## Tuning the mean nearest-neighbour distance of MoSeS (R3m) by biaxial strain in the (0001) plane

Target: a mean nearest-neighbour distance of 2.4314 Å for MoSeS (R3m), within 0.0009 Å. The setting varied is biaxial strain in the (0001) plane, and the mean nearest-neighbour distance is calculated with PBE+D3(BJ) using the unnamed plane-wave code. Runs are available only at -3, -2, -1 and 0 %.

Run 1 was made at 0 % and gave 2.4438 Å. The value so far is too high. Since stretching a crystal usually moves its atoms apart, the next run moves to −2 %, which gives 2.4309 Å. That is within tolerance of the target, so the search stops here. Between the runs, interpolation puts exactly 2.4314 Å at about −1.92 %.